## Finding the biaxial strain in the (001) plane at which Nb3AsP2 (C2) reaches a target strain normal to the plane

Sought: the biaxial strain in the (001) plane that brings the strain normal to the plane of Nb3AsP2 (C2) to 0.63 %, within 0.07 %. Each run uses PBEsol in VASP. Only the settings -1.6, -0.8, +0.8 and +1.6 % are available for calculation, and no values in between can be run.

The first run, at +1.6 %, gives −0.63 %. It is known that a crystal that is stretched in a plane usually gets thinner across it. Because the current value is too low, the next run used −0.8 % and obtained 0.32 %. A straight line through the last two runs reaches the target at about −1.58 %. The nearest available setting, −1.6 %, gives 0.68 %. This is within the tolerance. The search is complete after three runs.